The aim was to find which of 14 crystals of space group Cm that contain selenium had a band gap of 1.754 eV, within 0.100 eV. The band gap was calculated with mBJ in VASP, one candidate at a time. Before these calculations, all structures had been relaxed using PBE.

For all candidates, the mean atomic mass had been known in advance:

| candidate | mean atomic mass (u) |
|---|---|
| Ge2BiSbSe5 | 96.76 |
| Zn3HgSe2S2 | 77.35 |
| MgPb4Te2Se3 | 134.52 |
| Mg4Te3Se | 69.87 |
| Cd3TeSeS | 95.98 |
| Cd4Se3S | 89.83 |
| Mg5Cd3Se3S5 | 53.50 |
| AlGaIn2Se6 | 80.02 |
| K2Pt4Se3S3 | 99.30 |
| MgSn2Pb2Te2Se3 | 116.82 |
| Zn6CdHgSe8 | 83.57 |
| TaNbSe5 | 95.53 |
| Ge2Sb2Se5 | 87.07 |
| Zn4Se3S | 66.31 |

Among crystals of space group Cm that contain selenium, a higher mean atomic mass had mostly gone with a smaller band gap in earlier results, and the candidates were chosen accordingly.

The first candidate, Mg5Cd3Se3S5, gave a band gap of 3.084 eV. The value lay above the target. Zn6CdHgSe8, with a higher mean atomic mass of 83.57 u, was calculated next and gave 1.694 eV. This crystal was the one sought, and no further candidates were examined.